Using rSCAN in GPAW, we will calculate the density of states near the Fermi level of 10 crystals of space group P6/mmm one by one until we find one at 0.412 states/eV per atom, allowing a deviation of 0.030 states/eV per atom. Before these calculations, the crystal structures had been relaxed with PBEsol.

The following table shows the mean atomic mass of each candidate, known in advance.

| candidate | mean atomic mass (u) |
|---|---|
| SrGa2 | 75.69 |
| RbLi4La | 42.02 |
| Zr | 91.22 |
| AlB2 | 16.20 |
| Ta | 180.95 |
| CsC8 | 25.44 |
| Ti | 47.87 |
| Hf | 178.49 |
| Nb | 92.91 |
| TaB2 | 67.52 |

Among crystals of space group P6/mmm, those with a higher mean atomic mass have mostly shown a higher density of states near the Fermi level in earlier results. That rule guides the choice here. First on the list is AlB2, which gives a density of states near the Fermi level of 0.117 states/eV per atom. Because the result is too low, we choose TaB2, whose mean atomic mass of 67.52 u is higher. Its result is 0.312 states/eV per atom. A straight line through the last two results puts the target at a mean atomic mass of about 93.84 u. Among the crystals left, Nb comes nearest (92.91 u), and it gives 0.884 states/eV per atom. Using a straight line through the two latest results, the estimate is a mean atomic mass of about 71.96 u. Of the candidates left, SrGa2 (75.69 u) is closest, and its result is 0.393 states/eV per atom. This crystal matches the target, which ends the search after four runs.